**Which pressure gives the wanted Fermi velocity for In2Ag (I4/mmm)**

At which pressure does the Fermi velocity of In2Ag (I4/mmm) equal 11.579 ×10⁵ m/s, within 0.008 ×10⁵ m/s? Calculations with PBE in VASP settle it. The search is limited to 0, 0.5, 1, 1.5 and 2 GPa. Runs cannot be made at any other setting.

The search starts at 0 GPa. The result is 11.456 ×10⁵ m/s. Run one sat at the edge of the available settings. It came out too low. The remaining candidates all lie on one side. Next is 0.5 GPa. Its value is 11.499 ×10⁵ m/s. The last two runs suggest, on a straight line, a setting of about 1.43 GPa. The nearest available one is 1.5 GPa. At 1.5 GPa, the value is 11.574 ×10⁵ m/s. The result meets the target of 11.579 ×10⁵ m/s within the tolerance. The search stops after three runs.

All runs are collected below. The order is the order of calculation.

| pressure (GPa) | mean Fermi velocity (×10⁵ m/s) |
|---|---|
| 0 | 11.456 |
| 0.5 | 11.499 |
| 1.5 | 11.574 |